### The band gap of SiGeO4 (Cmmm) as a function of strain along [100] under uniaxial stress

At which strain along [100] under uniaxial stress does the band gap of SiGeO4 (Cmmm) reach 5.021 eV, within 0.009 eV? We answer this with HSE06@PBE calculations in GPAW 26.7.0. All structures had been relaxed beforehand with PBEsol. Only the settings -1.6, -0.8, 0, +0.8 and +1.6 % are available for runs.

A first run at +1.6 % returns 4.953 eV.

The first result, taken at an end of the range, was too low. This leaves only one direction open. Running with 0 % gives 5.043 eV.

Between 0 % and +1.6 % the target must be reached, so +0.8 % comes next. It gives 4.997 eV.

The search ends without a setting inside the tolerance. The results for 0 % and +0.8 %, which are neighbours, enclose the target of 5.021 eV. Of these, 0 % comes closest with 5.043 eV. Drawing a straight line between them gives about +0.38 % for the target.